# Finding a suitable volume per atom among crystals of space group P2_1

Among 12 crystals of space group P2_1, we look for one with a volume per atom of 19.7 Å³, within 0.2 Å³. The volume per atom is calculated with PBE+U using VASP, for one candidate after another. The following table lists the candidates together with their mean atomic mass, which is already known.

```
candidate  mean atomic mass (u)
LiCrOF3                   21.99
MnWBi3O9                  72.12
Ba2GaNiF9                 44.16
GdHfF7                    52.08
KCrSiO4                   26.17
VTl2CuO4                  73.41
LiMnP2O7                  21.44
CaV2CoO7                  28.44
Ba2V2CrO9                 40.90
FeI2O6                    45.07
Sr2FeCoF9                 35.46
LiNiAs2O7                 29.77
```

Earlier results for crystals of space group P2_1 show that those with a higher mean atomic mass mostly have a larger volume per atom, and this guides the choice of candidates.

The search starts with Sr2FeCoF9, which gives 14.3 Å³. That is too low, so the next candidate should have a higher mean atomic mass: VTl2CuO4, at 73.41 u. It gives 19.8 Å³. This matches the target within the tolerance, so this crystal is the one we were looking for.